Task for GeSn3Se4S4 (single layer): tune the share of S replaced by Te until the lattice parameter a hits 7.571 Å, within 0.020 Å. All runs use PBEsol in VASP 6.6.1. The setup allows runs at 0, 25, 50, 75 and 100 % and at no other settings.

We start at 25 % and get 7.441 Å. The result lies below the target. To find out which way to go, we run at 50 % and get 7.482 Å.

Still short of the target after a step in the right direction. A run further on, at 100 %, gives 7.688 Å. We fit a straight line to the last two runs, which hits the target near 72 %. The run at 75 %, closest to that, gives 7.578 Å. Done after four runs: 75 % yields 7.578 Å, close enough to 7.571 Å.

Below, every run from this note appears in the order of execution.

| share replaced (%) | a (Å) |
|---|---|
| 25 | 7.441 |
| 50 | 7.482 |
| 100 | 7.688 |
| 75 | 7.578 |